# The maximum zone-centre phonon frequency without LO shift of crystals that contain selenium: locating a crystal with a wanted value

Here it is shown how one of 10 crystals that contain selenium can be found with a maximum zone-centre phonon frequency without LO shift within 10.00 cm⁻¹ of 261.19 cm⁻¹. Each calculation is made with MACE-MPA-0 in MACE and covers a single candidate.

The table below gives the volume per atom for each candidate, as obtained in earlier calculations.

| candidate | structure | volume per atom (Å³) |
|---|---|---|
| MgCu2SiSe3S | Cm | 21.67 |
| K2FeCoSe4 | C2 | 26.86 |
| Mg3SeS2 | I-4m2 | 24.62 |
| BeSeO4 | I-4 | 13.63 |
| Cd2Sn2SeS3 | Pm | 23.69 |
| In4TeSe2S | Cm | 30.40 |
| TaNbSe5 | P2/m | 29.51 |
| Mg2BeSeS2 | P3m1 | 21.63 |
| GaCuSe2 | I-42d | 22.70 |
| RbTiSeO | Pmm2 | 26.52 |

Earlier results for crystals that contain selenium show that those with a larger volume per atom mostly have a lower maximum zone-centre phonon frequency without LO shift. This is used to guide the choice of the next candidate.

The first candidate is RbTiSeO, for which a maximum zone-centre phonon frequency without LO shift of 356.08 cm⁻¹ is obtained. The result lies above the target. For this reason TaNbSe5 is taken next, as its volume per atom is larger (29.51 Å³). A value of 230.33 cm⁻¹ is obtained. The result lies below the target. For this reason K2FeCoSe4 is taken next, as its volume per atom is smaller (26.86 Å³). A value of 256.20 cm⁻¹ is obtained. Since the result is close enough to the target, 261.19 cm⁻¹, this crystal is taken as the answer.